We look for a crystal with a minimum direct gap of 2.4 eV, within 0.1 eV, among 11 crystals of space group I-42d. Candidates are calculated one at a time with PBE0@PBE, using GPAW. All calculations used structures that had been relaxed beforehand with PBEsol. The known mean atomic mass of all candidates is listed below.

| candidate | mean atomic mass (u) |
|---|---|
| AgGaS2 | 60.43 |
| MgSnAs2 | 73.21 |
| LiGaTe2 | 82.97 |
| MgSiN2 | 20.10 |
| MgSiAs2 | 50.56 |
| InAlSb2 | 96.33 |
| MgSiP2 | 28.58 |
| MgSiSb2 | 73.98 |
| ZnGeP2 | 49.99 |
| MgGeAs2 | 61.69 |
| AgInTe2 | 119.47 |

For crystals of space group I-42d, earlier results indicate that the minimum direct gap is mostly smaller where the mean atomic mass is higher. The choice of candidates follows this trend.

We start with MgGeAs2, which gives 2.0 eV. The result is below the target. We therefore move to a crystal with a lower mean atomic mass, namely MgSiAs2 (50.56 u), which gives 2.4 eV. This is the crystal the search was looking for.